Using revTPSS in VASP, I searched for the pressure at which the calculated band gap of Y2CdSe4 (P3m1) equals 0.620 eV to within 0.005 eV. Calculations can be carried out only at the following settings: 0, 0.5, 1 and 1.5 GPa.

The first run, at 1 GPa, gave 0.590 eV. The result is too low, but one point cannot show the direction of change, so I added a run at 0.5 GPa. This gave 0.623 eV. This lies within the tolerance around the target of 0.620 eV, so I ended the search after two runs. From the runs performed, I estimate that exactly 0.620 eV corresponds to about 0.545 GPa.